The 15 films with (11-20) faces are searched for a surface energy of 1.389 J/m², within 0.060 J/m², by calculating one candidate at a time with PBEsol in VASP.

Earlier calculations provide the mean nearest-neighbour distance of every candidate, listed below.

```
candidate,crystal structure,film,mean nearest-neighbour distance (Å)
GaAlP2(11-20),R3m,3.9 Å,2.29
VInC2(11-20),R3m,10.2 Å,1.92
TaC(11-20),WC type,10.6 Å,2.17
Pb5SeS4(11-20),R-3m,8.4 Å,2.74
YScIn2N4(11-20),R-3m,6.7 Å,2.17
YTlS2(11-20),R-3m,4.0 Å,2.67
NaYbS2(11-20),R-3m,5.8 Å,2.63
HgSnN2(11-20),R3m,5.4 Å,2.03
MgBeHgS3(11-20),P3m1,5.8 Å,2.23
Ni2BiAs(11-20),P-6m2,3.8 Å,2.36
InNi3Bi(11-20),P-6m2,8.5 Å,2.51
Al3In2As5(11-20),R3m,6.2 Å,2.48
ZnHg4Te5(11-20),R3m,4.5 Å,2.69
ScInO3(11-20),P6_3/mmc,3.4 Å,2.00
GaInSb2(11-20),R3m,4.5 Å,2.66
```

For films with (11-20) faces, earlier results link a larger mean nearest-neighbour distance mostly to a lower surface energy. The search uses this to choose candidates.

1. The search starts with YTlS2(11-20), whose surface energy comes out as 0.545 J/m².
2. Since the value is too low, the search moves to a smaller mean nearest-neighbour distance: Ni2BiAs(11-20) (2.36 Å), giving 0.633 J/m².
3. Too low. Next is HgSnN2(11-20), whose mean nearest-neighbour distance is smaller at 2.03 Å, giving 0.914 J/m².
4. This is too low, so a crystal with a smaller mean nearest-neighbour distance comes next: VInC2(11-20), with 1.92 Å. It gives 1.647 J/m².
5. A straight line through the last two results puts the target at a mean nearest-neighbour distance of about 1.96 Å. Of those left, ScInO3(11-20) comes nearest (2.00 Å) and gives 0.971 J/m².

Search ended without a match after five runs. From the results and the search rule, the wanted crystal should have a mean nearest-neighbour distance between 1.92 Å and 2.00 Å, but no untried candidate falls in that range. Closest result: VInC2(11-20), at 1.647 J/m².